Task: find the pressure at which the lattice parameter a of Ta6CN5 (P2/m) reaches 5.3500 Å, within 0.0020 Å. Each trial is a PBEsol calculation in Quantum ESPRESSO 7.5. For this exercise, the available settings are limited to 0, 1.5, 3 and 6 GPa.

At 0 GPa, the first run gives 5.3652 Å. So far the result is too high, and it is known that pressure usually shortens the lattice parameters. The search therefore continues with 3 GPa and obtains 5.3494 Å. This meets the target: at 3 GPa the value is 5.3494 Å, close enough to 5.3500 Å, after two runs in total.